We want the biaxial strain in the (0001) plane at which MoSe2 (P6_3/mmc) has a volume per atom of 21.24 Å³, to within 0.09 Å³, and we find it with MACE-MPA-0+D3(BJ) calculations in MACE. The choice is limited to the settings that can actually be calculated, namely -3, -1.5, 0, +1.5 and +3 %.

We start at 0 % and get 20.37 Å³. The value so far is too low. Since stretching a crystal usually gives it more volume, the next setting to try is +1.5 %, which gives 20.81 Å³. Drawing a straight line through the last two results puts the target near +3.0 %. We take +3 %, the closest setting on offer, and get 21.26 Å³. With this result inside the tolerance, the search is complete after three runs.